At which biaxial strain in its plane does the ionisation energy of MoTe2 (single layer) reach 5.302 eV, within 0.009 eV? We answer this with HSE06 calculations in VASP. Structure relaxation was done earlier, with PBE. Settings available for runs: 0, +1.5, +3 and +6 %. Intermediate values are not covered.

At 0 %, the calculation gives 5.234 eV. +3 % is tried next and gives 5.377 eV. It was the only direction left, because the first run used an extreme setting and its value was too low. A straight line through the last two runs reaches the target at about +1.4 %. The nearest available setting is +1.5 %, which gives 5.303 eV. With this result inside the tolerance, the search is complete.